**Search for the biaxial strain in the (100) plane at which Zr2Ti2NbN5 (Immm) reaches a given density**

For Zr2Ti2NbN5 (Immm), the biaxial strain in the (100) plane is varied until the density comes to 6.70 g/cm³ within 0.03 g/cm³. Runs use VASP 6.6.1 with r2SCAN. Each run must use one of the following settings: -1.5, 0, +1.5 and +3 %.

Starting at 0 %, the result is 6.75 g/cm³. With the value too high, the search moves toward +3 % because stretching a crystal usually lowers its density. That run gives 6.49 g/cm³. The target is bracketed by 0 % and +3 %. A run at +1.5 %, in between, gives 6.62 g/cm³. The target 6.70 g/cm³ lies between the results for the neighbouring settings 0 % and +1.5 %, but neither is within the tolerance. The closest is 0 %, with 6.75 g/cm³. A straight line between the two results reaches the target at about +0.6 %.

The table below lists all runs described above, in the order in which they were made.

| strain (%) | density (g/cm³) |
|---|---|
| 0 | 6.75 |
| 3 | 6.49 |
| 1.5 | 6.62 |